This section follows a search through 12 crystals of space group I-4m2 for a formation energy of -0.6962 eV/atom, with a tolerance of 0.1000 eV/atom, where each candidate was calculated in turn with LDA in GPAW. Known from earlier work, the mean nearest-neighbour distance of each candidate appears in the table below.

| candidate | mean nearest-neighbour distance (Å) |
|---|---|
| Ga2InSb3 | 2.66 |
| TiWO4 | 1.93 |
| TaAlSiGeO8 | 1.73 |
| AlIn2Sb2As | 2.64 |
| ScTaSi2O8 | 1.70 |
| GeSb2S4 | 2.65 |
| GaIn2As3 | 2.53 |
| ZnCd2SeS2 | 2.42 |
| Al2BP3 | 2.19 |
| Zn2BeSe3 | 2.32 |
| CaMoS2Cl | 2.43 |
| Al3As2P | 2.40 |

Among crystals of space group I-4m2, a larger mean nearest-neighbour distance has mostly gone along with a higher formation energy in earlier results, which served as a guide in this search. GaIn2As3 is taken first, and its formation energy comes to -0.2312 eV/atom. Being too high, the result leads to Al3As2P, a candidate with a smaller mean nearest-neighbour distance of 2.40 Å. Its calculation gives -0.5099 eV/atom. The two most recent results, joined by a straight line, point to a mean nearest-neighbour distance near 2.31 Å, and Zn2BeSe3, with 2.32 Å the closest of those left, gives -0.7001 eV/atom. The value is close enough to -0.6962 eV/atom to identify this crystal as the one sought, after three runs.